Goal: find the share of S replaced by Se at which CdS (zinc blende) has a mean nearest-neighbour distance of 2.5477 Å (±0.0060 Å). All runs used PBEsol in Quantum ESPRESSO 7.5. Runs are only available at 0, 25, 50, 75 and 100 %.

First run at 100 %, result 2.6371 Å.

The value from the first run, at the edge of the available settings, is too high. That leaves one direction only, and 50 % gives 2.5608 Å.

Not far enough yet. Going further, to 25 %, gives 2.5439 Å.

That is within the tolerance, so the search stops here.

Between the runs, exactly 2.5477 Å corresponds to about 30.6 % by interpolation.